### Finding the share of Bi replaced by Sb that gives AlWBi (I4mm) a desired lattice parameter a

At which share of Bi replaced by Sb does the lattice parameter a of AlWBi (I4mm) come to 3.4783 Å, within a tolerance of 0.0020 Å? To answer this, a series of PBE calculations was run in VASP 6.6.1. Calculations are available only at 0, 25, 50, 75 and 100 %, so the answer can be given only in terms of these settings.

At 25 %, the initial run produces 3.5183 Å. This value is above the target, and to find out which way to proceed a second run is made at 0 %, which gives 3.5231 Å. The last step went the wrong way, so the next run is made on the other side, at 75 %, giving 3.4951 Å. This is closer to the target but still short of it, and the search therefore continues in the same direction at 100 %, which yields 3.4793 Å. Since this agrees with the target of 3.4783 Å within the tolerance, no further runs are needed.